### Searching crystals that contain magnesium for a crystal with a given band gap

One candidate at a time, PBE0 calculations in VASP give the band gap of 9 crystals that contain magnesium, until one reaches 1.867 eV within 0.060 eV. These calculations start from structures relaxed with another method, PBEsol. The known mean atomic mass of the candidates is as follows.

| candidate | mean atomic mass (u) |
|---|---|
| MgHg4Se5 (I-4m2) | 122.2 |
| MgHgTeSe (Pmm2) | 107.9 |
| MgZn2CdSeS3 (Cm) | 55.3 |
| Mg2SiSnP4 (I-4) | 39.9 |
| CaMgMnO4 (I4mm) | 26.2 |
| MgHg3S4 (P3m1) | 94.3 |
| MgZnTe2 (P3m1) | 86.2 |
| Mg2Zn2TeSe3 (R3m) | 68.0 |
| Mg3ZnSi4P8 (P1) | 31.2 |

Earlier results for crystals that contain magnesium show that those with a higher mean atomic mass mostly have a smaller band gap. The search uses this to choose the next candidate. The search starts with MgZnTe2, which gives 2.926 eV. Since the value is above the target, a crystal with a higher mean atomic mass is chosen next. This is MgHgTeSe, at 107.9 u, and it gives 1.896 eV. With this value inside the tolerance, the crystal is the one sought, and the workflow finishes after two runs.